At which biaxial strain in the (001) plane does the mean nearest-neighbour distance of TiNbMoN3 (Amm2) reach 2.1655 Å, within 0.0010 Å? We answer this with optB88-vdW calculations in CP2K. The choice of settings is limited to -1.6, -0.8, 0, +0.8 and +1.6 %.

At 0 %, the first calculation yields 2.1777 Å. The value so far is too high. Since stretching a crystal usually moves its atoms apart, the next run uses -1.6 %. It gives 2.1653 Å. This falls within the tolerance. The search is complete after two runs. The exact value 2.1655 Å would lie at about -1.574 %, interpolating between the runs.